The question is which of 12 crystals that contain mercury has an effective electron mass of 0.51 mₑ, within 0.01 mₑ. The effective electron mass is calculated with r2SCAN in VASP 6.6.1, one candidate at a time. The minimum direct gap of each candidate is known from earlier calculations and is listed in the following table.

| candidate | minimum direct gap (eV) |
|---|---|
| Hg2Pb6Se5S3 (Pm) | 1.2 |
| HgPbS2 (P-4m2) | 1.2 |
| Mg3HgTe2S2 (P3m1) | 1.0 |
| ZnCd3HgTe4Se (C222) | 0.7 |
| Zn3HgSe4 (P3m1) | 0.7 |
| Ca2HgB2O6 (R-3m) | 1.7 |
| MgZn2Hg2S5 (Imm2) | 1.4 |
| Cd4HgTe5 (I-4) | 0.8 |
| Mg3Hg3SeS5 (P3m1) | 0.5 |
| CdAg2HgAs2S6 (P1) | 1.7 |
| Cd3HgS4 (P3m1) | 0.9 |
| Mg3Hg2S5 (I-4m2) | 1.4 |

For crystals that contain mercury, earlier calculations indicate that the effective electron mass is mostly larger where the minimum direct gap is larger. The search made use of this.

The search begins with Zn3HgSe4, which gives 0.09 mₑ. The result lies below the target, and the search moves to a larger minimum direct gap. For CdAg2HgAs2S6 (1.7 eV) the calculation yields 0.52 mₑ. Its result meets the target of 0.51 mₑ within the tolerance, which identifies it as the crystal sought.